This entry tracks the search for the strain along [0001] under uniaxial stress that brings the volume per atom of LiNbO2 (P6_3/mmc) to 9.683 Å³, within 0.010 Å³, using PBE calculations in VASP 6.6.1. The available runs cover -3.6, -2.4, -1.2 and 0 %, and nothing in between or beyond.

Starting at 0 %, we get 9.875 Å³. So far the result is too high. We know that stretching a crystal usually gives it more volume, so the search moves to -1.2 %. That run gives 9.774 Å³.

From the last two runs, a linear estimate gives roughly -2.3 %. The next run is at -2.4 %, the nearest available, and gives 9.678 Å³. This lands within the tolerance around the target of 9.683 Å³, so no further runs are needed.